Candidates among crystals that contain platinum with a prescribed Young's modulus

Sought: a crystal among 12 crystals that contain platinum whose Young's modulus is 257 GPa, within 7 GPa. The Young's modulus is obtained with MACE-MPA-0 in MACE 0.3.16, for one candidate at a time.

The volume per atom of each candidate, known from earlier calculations, is listed in the following table.

| candidate | structure | volume per atom (Å³) |
|---|---|---|
| Fe3NiPdPt | Amm2 | 13.257 |
| NiPtSi | P3m1 | 13.758 |
| CrFe3NiPt | Pm | 12.463 |
| PtAs2 | Pa-3 | 18.385 |
| PtSi | zinc blende | 19.723 |
| PtGeAs | half-Heusler | 19.015 |
| Fe2Ni5Pt | Cmmm | 11.860 |
| MnPd2Pt2Ru3 | Pmmm | 14.478 |
| PdPtGe2 | P4mm | 16.048 |
| Al4PtIr2 | C2/m | 17.636 |
| Fe4Ni3Pt | Cmmm | 12.124 |
| Fe2Ni3Pt3 | P-4m2 | 13.221 |

Earlier results for crystals that contain platinum show that those with a larger volume per atom mostly have a lower Young's modulus. This was used to guide the choice of candidates.

1. The calculation for the first candidate, CrFe3NiPt, yields 125 GPa.
2. Since the value is too low, a candidate with a smaller volume per atom is chosen. Fe2Ni5Pt (11.860 Å³) gives 259 GPa.

The target 257 GPa is thereby met, so this crystal was taken as the one looked for.